**Adjusting the share of S replaced by Se to set the Young's modulus of YS (rock salt)**

Calculations with PET-OMAD-S in UPET were made to find at which share of S replaced by Se the Young's modulus of YS (rock salt) would come to 65.7 GPa, with a tolerance of 2.0 GPa. Only the settings 0, 25, 50, 75 and 100 % were open to calculation.

The first run, at 25 %, gave 94.6 GPa. As the result lay above the target and the direction was not yet known, a second run was made at 0 %. This gave 107.1 GPa. A linear estimate from the last two runs placed the target near 83 %. The run was made at the nearest available setting, 75 %, and gave 80.8 GPa. Since the last step had moved toward the target without reaching it, the search went on to 100 %. This gave 65.5 GPa. With this value inside the tolerance, the search was complete after four runs. Interpolating between the runs, exactly 65.7 GPa would have been reached at about 99.7 %.

For reference, every run of this search is collected below in chronological order.

```json
[
  {"share replaced (%)": 25, "Young's modulus (GPa)": 94.6},
  {"share replaced (%)": 0, "Young's modulus (GPa)": 107.1},
  {"share replaced (%)": 75, "Young's modulus (GPa)": 80.8},
  {"share replaced (%)": 100, "Young's modulus (GPa)": 65.5}
]
```